Among 14 crystals of three elements, the task is to find one with a maximum zone-centre phonon frequency without LO shift of 146.03 cm⁻¹, within 20.00 cm⁻¹. The maximum zone-centre phonon frequency without LO shift is calculated with MACE-MPA-0 in MACE 0.3.16, one candidate at a time.

Below is a table of the candidates and their known mean atomic mass.

```
candidate	structure	mean atomic mass (u)
Ti3Cr2N5	C2/m	32
Hf2NiRu	P4/mmm	129
GaAuS2	P3m1	83
Zr4CN3	Pmmm	52
FeNiAu2	P4/mmm	127
Ta2Hg2O7	Fd-3m	80
SrSnO3	I4/mcm	51
Zn5SeS4	R3m	53
HfTi3Se8	I-42m	79
CsBaI3	Cmcm	130
NiPdSi2	P2_1	55
V6PdPt	P4/mmm	76
Ta5VN3	Cm	111
TaNb7P8	Fmm2	67
```

The selection is guided by a trend seen in earlier results for crystals of three elements: a higher mean atomic mass mostly comes with a lower maximum zone-centre phonon frequency without LO shift. Starting with GaAuS2, the calculated maximum zone-centre phonon frequency without LO shift is 330.70 cm⁻¹. The result is above the target. We therefore move to a crystal with a higher mean atomic mass, namely Ta5VN3 (111 u), which gives 557.46 cm⁻¹. For Ta5VN3, the value moved away from the target rather than toward it. The mean atomic mass is therefore not all that counts, and the search goes on. Since the value is too high, the next choice is CsBaI3, with a higher mean atomic mass of 130 u. The result is 102.67 cm⁻¹. This is too low, so the next candidate has a lower mean atomic mass: FeNiAu2, whose mean atomic mass is 127 u. It gives 192.18 cm⁻¹. This is too high, so the next candidate has a higher mean atomic mass: Hf2NiRu, whose mean atomic mass is 129 u. It gives 144.56 cm⁻¹. This is the crystal the search was looking for.